## Search among crystals that contain platinum for a target density

The aim was to find which of 11 crystals that contain platinum had a density of 10.355 g/cm³, within 0.300 g/cm³. The density was calculated with PBE in SIESTA 5.4.2 for one candidate at a time. Values of the mean atomic mass, already known for every candidate, are given in the table below.

| candidate | mean atomic mass (u) |
|---|---|
| MnFe4Pd2Pt (Pmmm) | 86 |
| Fe2NiPt (Pmmm) | 91 |
| CuAgPtIr (P3m1) | 140 |
| CuPt (R-3m) | 129 |
| Cu2Pt (CdI2 type) | 107 |
| ZrNiPt2Si4 (Pm) | 82 |
| NiPt (R-3m) | 127 |
| Co6PdPtSi8 (R3) | 55 |
| Ni2PdPtGe4 (Pm) | 89 |
| AgPt3 (Cu3Au type) | 173 |
| Cu5AgPt2 (Cmmm) | 102 |

Earlier results for crystals that contain platinum showed that those with a higher mean atomic mass mostly had a higher density, and this guided the choice of candidates.

NiPt was calculated first, and its density was found to be 15.560 g/cm³. Being too high, the result led to the choice of MnFe4Pd2Pt, a crystal with a lower mean atomic mass of 86 u, which yielded 10.308 g/cm³. This crystal matched the target of 10.355 g/cm³, and the search ended after two runs.